The question was which biaxial strain in its plane brings the maximum zone-centre phonon frequency without LO shift of GeTe (single layer) to 194.26 cm⁻¹, give or take 0.70 cm⁻¹. I answered it with PET-MAD-S 1.6 runs in UPET. Keep in mind that the settings are limited to -1, 0, +1 and +2 %.

At 0 %, the result was 196.50 cm⁻¹. That is too high. One run doesn't tell which way to go, so I ran a second one at -1 %. It gave 192.85 cm⁻¹. I could not reach 194.26 cm⁻¹. The neighbouring settings -1 % and 0 % bracket it, but both results are outside the tolerance. -1 % is closest, with 192.85 cm⁻¹. A straight line between them crosses the target near -0.6 %.